Which pressure brings the density of ReB2 (P6_3/mmc) to 13.005 g/cm³ within 0.030 g/cm³? Runs with PBE in Quantum ESPRESSO answer this. We can only run the calculations at 0, 4, 8, 12 and 16 GPa.

The first run, at 0 GPa, gives 12.557 g/cm³.

The current value is too low, and pressure raises the density. We therefore try 4 GPa and get 12.705 g/cm³.

The linear estimate is about 12.1 GPa. We use 12 GPa, the nearest setting, and obtain 12.986 g/cm³.

The value is close enough. The search ends after three runs.